## Strain along [001] under uniaxial stress needed to reach a target mean nearest-neighbour distance in Ca2Cd6SiGe (P4mm)

Using PBEsol in VASP, we determine at which strain along [001] under uniaxial stress the mean nearest-neighbour distance of Ca2Cd6SiGe (P4mm) comes to 2.767 Å, within 0.001 Å. Calculations are available only at the following settings: -2.4, -1.6, -0.8 and 0 %.

Run one is made at −0.8 %. It gives 2.761 Å. Because stretching a crystal usually moves its atoms apart, a result that is too low tells us which side to search on. The next run uses 0 % and gives 2.767 Å. This meets the target within the tolerance, and the search stops after two runs.